**Determination of the biaxial strain in the (010) plane at which Ca3MgF8 (Cmmm) attains a specified density**

The aim is a density of 3.14 g/cm³ (tolerance 0.01 g/cm³) for Ca3MgF8 (Cmmm), to be reached by adjusting the biaxial strain in the (010) plane. All runs are carried out with GPAW 26.7.0 at the PBE level. Calculations are available only at the settings -3, -2, -1 and 0 %.

The initial run is carried out at -1 % and gives 3.19 g/cm³. The current value being too high, the next setting is taken on the side indicated by the fact that stretching a crystal usually lowers its density. At 0 %, 3.14 g/cm³ is found. The target of 3.14 g/cm³ is thus reached within the tolerance, and the search ends here.